We search 11 crystals that contain magnesium for one with a volume per atom of 11.102 Å³, within 0.800 Å³, and calculate each candidate in turn with PET-MAD-S 1.6 in UPET. The following table gives the mean atomic mass, known in advance, for each candidate.

| candidate | structure | mean atomic mass (u) |
|---|---|---|
| MgTi2ZnO6 | R3 | 28.14 |
| Ba2MgInGe2 | Pmm2 | 93.17 |
| Mg3Al2N4 | C2/c | 20.32 |
| Mg2Bi | Amm2 | 85.86 |
| MgCdSn2PbS5 | Fmm2 | 74.16 |
| MgCd2SeS2 | Imm2 | 65.37 |
| MgSnSeC | R3m | 58.50 |
| Mg3CdTe3S | Pmm2 | 75.02 |
| MgWPb2O6 | Fm-3m | 71.85 |
| MgAl2Cu | Cmcm | 35.45 |
| K3MgCd2F9 | P-3m1 | 35.83 |

Earlier results for crystals that contain magnesium suggest a rule of thumb. If the mean atomic mass is higher, the volume per atom is mostly larger as well, and this steers the search. Our first calculation, for MgCd2SeS2, yields 25.515 Å³. Too high, so we pick Mg3Al2N4, with a lower mean atomic mass of 20.32 u, and get 10.850 Å³. The search therefore ends with this crystal as the one we are looking for.